We determine the biaxial strain in the (0001) plane for which the strain normal to the plane of SiGe (R-3m) equals -0.21 % within 0.04 %, and we do so by running PBEsol calculations in GPAW 26.7.0. Only the settings -1, -0.5, +0.5 and +1 % are open to us for calculations.

The first run, at -0.5 %, gives 0.21 %. The current value is too high, and a crystal that is stretched in a plane usually gets thinner across it. The next setting is therefore +0.5 %. It returns -0.21 %. This meets the target of -0.21 % within the tolerance, and the search finishes after two runs.